The goal is to find which of 16 crystals of space group F-43m has a density of 4.2 g/cm³, within 0.3 g/cm³. The density is calculated with PBEsol in VASP, one candidate at a time.

The table below shows the known mean atomic mass of each candidate.

```
candidate   mean atomic mass (u)
GaFe2Pt                    94.12
LiMgAgSn                   64.46
MgZnO2                     30.42
SrZrTiPbO6                 52.99
Mg4TeO7                    28.07
Al6GaBN8                   22.16
LiCd2Ge                    76.10
BaSrNiAsO6                 45.46
Li2TlAu                   103.81
ScZrCo4                    61.99
AlInBi2                   139.94
TaTeS                     113.54
ZrNi5                      64.11
KLiMoCl6                   39.41
SrHfTiSnO6                 52.87
LiHfTiBiO6                 53.83
```

Among crystals of space group F-43m, a higher mean atomic mass mostly goes with a higher density. This is known from earlier results. It helps us choose the next candidate. I started with Mg4TeO7. The calculation gives 3.5 g/cm³. The last result is below the target. So I looked for a higher mean atomic mass. MgZnO2 has a mean atomic mass of 30.42 u and gives 4.3 g/cm³. The target of 4.2 g/cm³ is met within the tolerance. The search over crystals took two runs.